**Mean nearest-neighbour distance of CdS (wurtzite) as a function of strain along [11-20] under uniaxial stress**

Calculations with Stillinger-Weber in LAMMPS 22 Jul 2025 are used to find the strain along [11-20] under uniaxial stress at which CdS (wurtzite) has a mean nearest-neighbour distance of 2.5037 Å, within 0.0010 Å. Runs are possible only at the following settings: -2.4, -1.6, -0.8 and 0 %.

A first run is made at 0 % and gives 2.5266 Å.

Because stretching a crystal usually moves its atoms apart, and the value so far is too high, the search was moved to −1.6 %. A value of 2.5116 Å was found.

The last two runs, joined by a straight line, point to about −2.44 %. The nearest setting that can be used is −2.4 %, where 2.5043 Å is found.

The result is close enough to 2.5037 Å, so the search is ended. In total, three runs were made.